At which strain along [001] under uniaxial stress does the volume per atom of CaCdBr4 (P2/m) come to 30.221 Å³, within 0.040 Å³? The question was answered with PBE+D3(BJ) calculations carried out in the unnamed plane-wave code. Runs are available at -3, -1.5, 0, +1.5 and +3 % and at no other settings, which means the setting in question can only be one of these.

The initial run is made at 0 % and gives 30.430 Å³. It is known that stretching a crystal usually gives it more volume. With the current value too high, this pointed the search toward -3 %, and the run there gave 30.058 Å³.

Drawing a straight line through the two most recent points puts the target at roughly -1.7 %, and the run at -1.5 %, the nearest available setting, yields 30.246 Å³. This lies within the tolerance, so the search ends here after three runs.